The pressure at which SrCaZr2O6 (Imm2) reaches a target band gap

The question here is which pressure gives SrCaZr2O6 (Imm2) a band gap of 4.689 eV, to within 0.008 eV. Calculations with LAK, run in VASP, are used to answer it. The structures used here had been relaxed beforehand with a different method, LDA. We can perform runs at 0, 5, 10, 15 and 20 GPa, but at no other settings.

The first run, at 0 GPa, gives 4.526 eV.

At the outer end of the range, the first run fell short of the target. This leaves one direction open, and the protocol continues with 5 GPa. The value obtained there is 4.582 eV.

A linear estimate from the last two points puts the target near 14.6 GPa, so the run is made at 15 GPa, the closest setting available, and gives 4.663 eV.

A straight line through the last two runs reaches the target at about 18.2 GPa. The nearest available setting is 20 GPa, which gives 4.691 eV.

This value satisfies the tolerance, so the protocol stops at this point.

For reference, every run from the steps above is collected here in the order it was made.

```
pressure (GPa),band gap (eV)
0,4.526
5,4.582
15,4.663
20,4.691
```